Using the unnamed code with rVV10, the band gap was computed candidate by candidate to find which of 15 sheets that contain silicon comes to 0.57 eV within 0.09 eV. Earlier calculations provide the mean nearest-neighbour distance of each candidate, as given in the table below.

| candidate | form | mean nearest-neighbour distance (Å) |
|---|---|---|
| SiPbTeC | single layer | 2.16 |
| Si2Te | single layer | 2.44 |
| CrSiTe3 | 3 layers | 2.56 |
| Al2Si4O11 | 2 layers | 1.64 |
| Cr2SiGeTe6 | single layer | 2.59 |
| In2SiS3 | single layer | 2.40 |
| ScSiSe3 | 4 layers | 2.40 |
| SiPbTeSe2 | single layer | 2.72 |
| Si6GeSn2PbC6 | single layer | 2.03 |
| SiS2 | 3 layers | 2.34 |
| SiP | 3 layers | 2.29 |
| SiTe2 | single layer | 2.55 |
| MgSiTe3 | single layer | 2.82 |
| SiSnTe | single layer | 2.96 |
| Cr2SiGeSe6 | 2 layers | 2.41 |

Among sheets that contain silicon, a larger mean nearest-neighbour distance has mostly gone with a smaller band gap in earlier results, and the choice of candidates follows this trend. For SiTe2, the first candidate, the result is 1.15 eV. The value lies above the target. The search therefore moves to MgSiTe3, whose mean nearest-neighbour distance of 2.82 Å is larger, and obtains 0.00 eV. Joining the last two results by a straight line gives an estimated mean nearest-neighbour distance of about 2.69 Å, and SiPbTeSe2, with 2.72 Å, is the closest candidate left. Its result is 0.00 eV. Since the value falls short, a candidate with a smaller mean nearest-neighbour distance comes next. That is CrSiTe3 (2.56 Å), which gives 0.54 eV. Because this result lies within the tolerance, this crystal is the one sought, identified after four runs.